## The search for a given effective hole mass among crystals of space group P4mm

The question considered here is which of 9 crystals of space group P4mm reaches an effective hole mass of 0.656 mₑ to within 0.100 mₑ. Calculations in the unnamed code with rVV10 address it, candidate by candidate. Values of the band gap, obtained in earlier calculations, are available for all candidates and are given below.

```
candidate  band gap (eV)
Sr2GeSnF8           3.66
SrSnO2              1.26
MgPbO2              1.45
TiSnPb2O6           1.14
CaSnO2              1.42
GeSnO2              0.94
GeSn3O4             0.71
MgSnO2              1.53
GeSnPb2F8           3.42
```

Earlier results for crystals of space group P4mm show that those with a larger band gap mostly also have a larger effective hole mass. This tendency guides the choice of candidates here. For MgPbO2, the first crystal considered, the effective hole mass comes out as 1.193 mₑ. This value is too high, so a crystal with a smaller band gap is considered next: TiSnPb2O6, whose band gap is 1.14 eV. It gives 0.641 mₑ. The target is met by TiSnPb2O6, at 0.641 mₑ, after two runs in total.